The target is a density of 4.42 g/cm³, within 0.30 g/cm³, among 8 crystals of space group P3m1. Each candidate is calculated in turn with LDA, using VASP.

The table lists the candidates with their known mean atomic masses.

| candidate | mean atomic mass (u) |
|---|---|
| Zn5CdO6 | 44.6 |
| SrGaSnH | 69.3 |
| TiSiC2 | 25.0 |
| HfTaCrN3 | 75.6 |
| TiTa5Al2C4 | 87.9 |
| GaB2PN2 | 25.1 |
| BaSiCO | 48.4 |
| HgPbSeS | 129.7 |

Earlier results for crystals of space group P3m1 show that those with a higher mean atomic mass mostly have a higher density. This guides the choice among the candidates.

The first candidate is SrGaSnH, with a density of 5.59 g/cm³.

Too high a value calls for a lower mean atomic mass. The candidate BaSiCO, with 48.4 u, is calculated next and gives 4.57 g/cm³.

The search ends here, since this crystal meets the target of 4.42 g/cm³.